**Determination of the pressure at which RbBr (rock salt) attains a specified density**

Which pressure gives RbBr (rock salt) a density of 3.7 g/cm³, to a tolerance of 0.1 g/cm³? Runs with r2SCAN in VASP 6.6.1 settle the question. Runs can be performed only at 0, 0.5, 1 and 2 GPa.

The search begins at 0 GPa, which gives 3.3 g/cm³. The value so far is too low. Since pressure raises the density, the next setting is 0.5 GPa, which gives 3.4 g/cm³. From the last two runs, a linear estimate puts the target at about 2.00 GPa. At 2 GPa, the nearest setting to this, the result is 3.7 g/cm³. This falls within the tolerance of the target, so the search ends.